The search seeks, among 11 crystals that contain zinc, one with a minimum direct gap of 1.93 eV to within 0.07 eV, calculating each candidate in turn with PBEsol+D3 in GPAW. Structural relaxation preceded the calculations and was done with r2SCAN+D3(BJ).

For each candidate the mean atomic mass is known beforehand:

| candidate | structure | mean atomic mass (u) |
|---|---|---|
| ZnH10C10Br4N2 | P2_1/c | 20.12 |
| ZnGeCl6 | C2 | 43.84 |
| ZnH10C10N2Cl4 | P2_1/c | 13.53 |
| ZnCdH4O4 | P2/m | 24.58 |
| ZnH10C10N2F4 | P2_1/c | 11.10 |
| ZnH10C10I4N2 | P2_1/c | 27.08 |
| ZnSnO2 | P2_1/m | 54.02 |
| ZnSnTeSe | P-6m2 | 97.67 |
| Zn2PI | P3m1 | 72.16 |
| ZnPS3 | C2/m | 38.51 |
| ZnSnO2 | P4mm | 54.02 |

In earlier results for crystals that contain zinc, those with a higher mean atomic mass mostly showed a smaller minimum direct gap. Candidates are chosen with this in mind. Calculation begins with Zn2PI, whose minimum direct gap is 0.72 eV. Too low, so the search turns to a lower mean atomic mass, choosing ZnH10C10I4N2 (27.08 u), which gives 1.03 eV. To raise the result, ZnH10C10N2F4, with a lower mean atomic mass of 11.10 u, is calculated next: 2.53 eV. A straight line through the last two results puts the target at a mean atomic mass of about 17.49 u. Of those left, ZnH10C10Br4N2 comes nearest (20.12 u) and gives 1.56 eV. The last two results, joined by a straight line, point to a mean atomic mass near 16.68 u. Among those left, ZnH10C10N2Cl4 at 13.53 u is closest, and it gives 1.96 eV. This meets the target of 1.93 eV within the tolerance, so the crystal is the one looked for.